### Search over pressure for a target lattice parameter a in Ba2ZrTiO6 (Pmm2)

Calculations with MACE-MPA-0 in MACE 0.3.16 serve to locate the pressure at which Ba2ZrTiO6 (Pmm2) reaches a lattice parameter a of 4.0941 Å, within 0.0050 Å. Runs are possible at 0, 3, 6, 9 and 12 GPa only, so the answer has to be one of these settings.

Starting at 3 GPa, the calculation gives 4.1382 Å. With the value too high, the choice of the next setting follows from the fact that pressure usually shortens the lattice parameters. It is 6 GPa, with a result of 4.1147 Å. Drawing a straight line through the last two results puts the target at about 8.6 GPa. Of the available settings, 9 GPa is nearest, and it gives 4.0930 Å. Here the target of 4.0941 Å is met within the tolerance, after three runs in total.

For reference, each run described above appears in the following table, in order of execution.

```
pressure (GPa)   a (Å)
3               4.1382
6               4.1147
9               4.0930
```